Screening crystals that contain sulfur by band gap

Our aim is a crystal with a band gap of 1.955 eV, within 0.070 eV, among 8 crystals that contain sulfur. We calculate candidates one after the other with WC in GPAW 26.7.0.

We already know the mean atomic mass of all candidates, as the following table shows.

| candidate | structure | mean atomic mass (u) |
|---|---|---|
| Al3GaTe2S4 | Cm | 53 |
| CsAlS2 | Fd-3m | 56 |
| CdHgSeS | P3m1 | 106 |
| ZnS | zinc blende | 49 |
| CdZnS2 | P6_3mc | 60 |
| CdHgS2 | P6_3mc | 94 |
| CaCo2S4 | spinel | 41 |
| ScAgS2 | P3m1 | 54 |

Among crystals that contain sulfur, a higher mean atomic mass mostly goes with a smaller band gap, according to earlier results. The search uses this to pick candidates.

1. The search begins with CsAlS2. Its band gap is 1.833 eV.
2. The result is too low, so we move to a crystal with a lower mean atomic mass: Al3GaTe2S4, with 53 u. It gives 1.841 eV.
3. We are below the target and move to a lower mean atomic mass: ZnS, at 49 u, yields 2.058 eV.

The search ends without a match. The results so far and the rule that guides the search place the wanted crystal at a mean atomic mass between 49 u and 53 u, but none of the untried candidates falls in that range. The closest result is that of ZnS, at 2.058 eV.